### Screening crystals that contain bismuth for a target band gap

The search covers 9 crystals that contain bismuth and stops at one whose band gap is 2.6 eV, within 0.2 eV. Calculations use GLLB-SC in GPAW, one candidate per run. The crystal structures were relaxed beforehand with a different method, r2SCAN. The table below gives the known mean atomic mass for every candidate.

| candidate | structure | mean atomic mass (u) |
|---|---|---|
| NaTi2BiO6 | R3 | 42.4 |
| BiF3 | ReO3 type | 66.5 |
| Bi2TeO6 | Cmce | 71.3 |
| ScInBi2O6 | R3 | 67.4 |
| Ge2Bi2Se5 | Cm | 106.5 |
| Cd2Bi2S4IBr | Cm | 97.8 |
| CaMg2Bi2 | P-3m1 | 101.3 |
| TlBiSe2 | R-3m | 142.8 |
| K3Bi | Fm-3m | 81.6 |

In crystals that contain bismuth, the band gap is mostly smaller when the mean atomic mass is higher, as earlier results show. The search uses this trend to pick candidates.

For NaTi2BiO6, the first candidate, the result is 4.5 eV. The result lies above the target. Next is Bi2TeO6, whose mean atomic mass of 71.3 u is higher, and the calculation gives 2.7 eV. The value meets the target 2.6 eV within the tolerance, so this crystal is the result of the search.